### Finding the pressure at which ReMoS4 (P2_1/m) has the required volume per atom

Calculations with r2SCAN+D3(BJ) in VASP serve to determine the pressure at which ReMoS4 (P2_1/m) reaches a volume per atom of 16.943 Å³, within 0.100 Å³. Calculations can be carried out only at the following settings: 0, 2, 4 and 8 GPa.

The first run, at 0 GPa, gives 18.155 Å³. So far the result is too high, and pressure lowers the volume per atom. This points to 4 GPa as the next setting, which yields 16.958 Å³. This meets the target: at 4 GPa the result is 16.958 Å³, after two runs in total.